Target mean nearest-neighbour distance of Cu3AuSn4 (C2/m) and the biaxial strain in the (001) plane that yields it

This section determines the biaxial strain in the (001) plane that gives Cu3AuSn4 (C2/m) a mean nearest-neighbour distance of 2.6097 Å, within 0.0020 Å, from PBEsol calculations in the unnamed code. The available settings are limited to -0.8, 0, +0.8 and +1.6 %.

The search begins at 0 %, which gives 2.5894 Å.

So far the result is too low. From physics, stretching a crystal usually moves its atoms apart. This points to +0.8 %, and the run gives 2.6000 Å.

The last two runs define a straight line that meets the target at about +1.53 %. We therefore calculate at +1.6 %, the nearest option, which gives 2.6110 Å.

This value is within the tolerance, which ends the search.